This search looks for the biaxial strain in the (110) plane at which the volume per atom of NaBr (rock salt) comes to 26.336 Å³, within 0.030 Å³, using PET-MAD-S 1.6 in UPET. We can run calculations only at -1.5, -1, -0.5 and 0 %.

We start at −0.5 % and obtain 26.160 Å³.

The value so far is too low. Since stretching a crystal usually gives it more volume, the search moves to 0 %, which gives 26.336 Å³.

The target of 26.336 Å³ is met within the tolerance, so no further run is needed.